Here we ask which of 10 crystals of three elements comes within 0.10 eV of a minimum direct gap of 3.65 eV. Calculations with TPSS in VASP are run for one candidate after another. The crystal structures had been relaxed beforehand with LDA.

We already know the mean atomic mass of all candidates, as the following table shows.

| candidate | structure | mean atomic mass (u) |
|---|---|---|
| WSnO5 | Pmn2_1 | 54.6 |
| HfSiO4 | I4_1md | 45.1 |
| YAl3O6 | R3 | 26.6 |
| SrLiSb | Pnma | 72.1 |
| InAlN2 | P3m1 | 42.5 |
| TaGaO4 | C2 | 52.4 |
| ZrSiO4 | I4_1md | 30.6 |
| MgPbS2 | R3m | 73.9 |
| Al3InN4 | Cmmm | 31.5 |
| TaGaO4 | P1 | 52.4 |

When choosing among crystals of three elements, it helps that a higher mean atomic mass has mostly gone with a smaller minimum direct gap in earlier results for such crystals. We let this guide the search.

We begin with HfSiO4, which gives 3.52 eV.

The result is below the target. We therefore move to a lower mean atomic mass and try InAlN2 (42.5 u), which gives 0.97 eV.

InAlN2 did not behave as the rule of thumb suggested: its result moved away from the target. So the mean atomic mass is not the whole story, and we keep searching. We are too low, which points to a crystal with a lower mean atomic mass. With 26.6 u, YAl3O6 fits, and it gives 5.38 eV.

From a straight line through the previous two results, the target should sit at a mean atomic mass near 32.8 u. The best match left is Al3InN4, whose mean atomic mass is 31.5 u, and it gives 3.66 eV.

This crystal matches the target of 3.65 eV, so the search ends after four runs.